Steering the lattice parameter a of Ba2N (R-3m) with the pressure

Which pressure puts the lattice parameter a of Ba2N (R-3m) at 4.0277 Å, allowing 0.0060 Å either way? Runs with PET-OMat-S in UPET 0.3.1 provide the answer. The calculations could be run only at 0, 0.5, 1 and 2 GPa.

A first run at 0 GPa returns 4.0532 Å. The result is too high. Basic physics says that pressure usually shortens the lattice parameters. This makes 0.5 GPa the sensible next setting. It returns 4.0269 Å. That counts as a match for 4.0277 Å. The search stops after two runs.